### Finding the pressure that gives HfRuMoN3 (I4mm) a chosen lattice parameter a

PBEsol calculations in VASP 6.6.1 are used to find the pressure at which the lattice parameter a of HfRuMoN3 (I4mm) equals 3.1089 Å to within 0.0040 Å. Runs are available at 0, 4, 8 and 16 GPa and at no other settings.

A first calculation at 0 GPa returns 3.1229 Å. The value obtained so far is too high. Since pressure usually shortens the lattice parameters, the next run uses 8 GPa, which gives 3.0920 Å. A straight line through the last two runs reaches the target at about 3.6 GPa. The nearest available setting is 4 GPa, which gives 3.1071 Å. The result is close enough to the target of 3.1089 Å, and no further runs are needed.